For ZnO (wurtzite), I want to know at which strain along [0001] under uniaxial stress the uniaxial stress equals -2.222 GPa to within 0.300 GPa. I run LAMMPS with Tersoff at a series of settings to find out. For this question I am limited to the settings -2, -1, +1 and +2 %, and I cannot place runs between them.

At +2 % I get 3.089 GPa.

The value so far was too high. Since more stretching needs more tensile stress, I moved to +1 %, on the side this points to, and obtained 1.502 GPa.

A straight line through the last two runs reaches the target at about -1.3 %. The nearest available setting is -1 %, which gives -1.468 GPa.

The result is still short of the target, so I went further, to -2 %. The result there is -2.952 GPa.

I found no setting that works. The target of -2.222 GPa falls between the results for -2 % and -1 %, and there is no available setting between these two. Both results miss the tolerance. The closest is -2 %, at -2.952 GPa. Interpolating linearly, I estimate that the target would be reached at about -1.5 %.